From a set of 9 crystals of three elements, a crystal with a band gap of 3.81 eV, allowing a deviation of 0.10 eV, is to be found. Each candidate is calculated individually in PySCF 2.15.1 at the PBE0 level. Prior to these calculations, all structures were relaxed with r2SCAN. The candidates are listed below together with their mean atomic mass, which is known beforehand.

| candidate | structure | mean atomic mass (u) |
|---|---|---|
| GaB2As3 | P3m1 | 52.7 |
| Tl3AsS3 | R3m | 112.0 |
| Tl3AsSe3 | R3m | 132.1 |
| LaAuPb | P6_3mc | 181.0 |
| Al4Sb3As | Amm2 | 68.5 |
| GeCO4 | F-43m | 24.8 |
| LaTeCl | P4/nmm | 100.7 |
| BaTiO3 | cubic perovskite | 46.6 |
| In3As2P | I-4m2 | 87.5 |

Among crystals of three elements, earlier results show that the band gap is mostly smaller where the mean atomic mass is higher. The candidates are chosen with this in mind.

As the first candidate, Al4Sb3As is calculated, and its band gap comes out as 1.83 eV. The last result falls short of the target. A candidate with a lower mean atomic mass is therefore calculated: BaTiO3 (46.6 u), which yields 3.83 eV. The search ends here, since this crystal reaches the target of 3.81 eV within the tolerance after two runs.